We look for the pressure that brings the mean nearest-neighbour distance of TaNbO5 (I4mm) to 1.881 Å (tolerance 0.002 Å), calculating with PBEsol in Quantum ESPRESSO. Runs are only possible at the settings 0, 2, 4, 6 and 8 GPa.

The search begins at 0 GPa, with a result of 1.904 Å. So far the result is too high. It is known that pressure usually brings the atoms closer together, so 2 GPa is the next setting to try. It gives 1.895 Å. A straight line through the two latest runs hits the target near 5.1 GPa, so the next run is at 6 GPa. It gives 1.880 Å. This matches the target of 1.881 Å within tolerance. The search stops after three runs.